At which biaxial strain in the (0001) plane does the band gap of AlGaIn2O6 (R3) come to 3.19 eV, within 0.02 eV? Calculations with HSE06@PBE in GPAW 26.7.0 answer this. The crystal structures had been relaxed with PBE before these calculations were run. Runs are possible at 0, +0.8, +1.6 and +2.4 % and at no other setting.

The first run, at 0 %, gives 3.54 eV. The starting setting sat at the edge of what is available, and the value it produced is too high. That leaves only settings on one side. Running +0.8 % next gives 3.42 eV. A linear estimate from the last two runs puts the target at about +2.33 %. We run the nearest available setting, +2.4 %, and get 3.18 eV. This is within the tolerance, so the search ends here after three runs.